Our task is to find the strain along [0001] under uniaxial stress at which SiGe7 (P3m1) has a mean nearest-neighbour distance of 2.3696 Å, within 0.0020 Å. We shall do this by running LDA calculations in the unnamed plane-wave code. Runs are possible at -4.5, -3, -1.5 and 0 %, and at no other settings in between or beyond these.

Our first calculation is at 0 %. The result is 2.4072 Å. With the value currently too high, we can use the fact that stretching a crystal usually moves its atoms apart. This points us to -1.5 %, which gives 2.3962 Å. The last two runs define a straight line, which crosses the target near -5.1 %. The closest setting on offer is -4.5 %. It gives 2.3694 Å. That is close enough to the target of 2.3696 Å, and we can stop.